Finding the right surface energy among films with (111) faces

We looked among 10 films with (111) faces for one whose surface energy came to 1.44 J/m², within 0.06 J/m², calculating one candidate after another with SevenNet-0 in SevenNet 0.13.0. For each candidate, the mean nearest-neighbour distance was known from previous calculations. These values are collected in the following table.

\begin{tabular}{lrrr}
\hline
candidate & crystal structure & film & mean nearest-neighbour distance (Å) \\
\hline
TaCo3(111) & Cu3Au type & 8.3 Å & 2.51 \\
Cu(111) & fcc & 8.4 Å & 2.55 \\
Co3Pt(111) & Cu3Au type & 4.2 Å & 2.44 \\
VZn3(111) & Cu3Au type & 6.5 Å & 2.67 \\
Ru(111) & fcc & 6.5 Å & 2.58 \\
Al(111) & fcc & 7.0 Å & 2.82 \\
LaPb3(111) & Cu3Au type & 11.5 Å & 3.28 \\
CrAu3(111) & Cu3Au type & 4.7 Å & 2.88 \\
Fe3Si(111) & Cu3Au type & 8.3 Å & 2.47 \\
InAg3(111) & Cu3Au type & 9.8 Å & 2.97 \\
\hline
\end{tabular}

This rule held for films with (111) faces in earlier results: those with a larger mean nearest-neighbour distance mostly had a lower surface energy. It shaped the order of the search.

The first candidate was Cu(111), with a surface energy of 1.30 J/m². Too low, and the search moved to a smaller mean nearest-neighbour distance, choosing Fe3Si(111) (2.47 Å), which gave 1.47 J/m². This was the crystal in question, since its value lay within the tolerance of the target.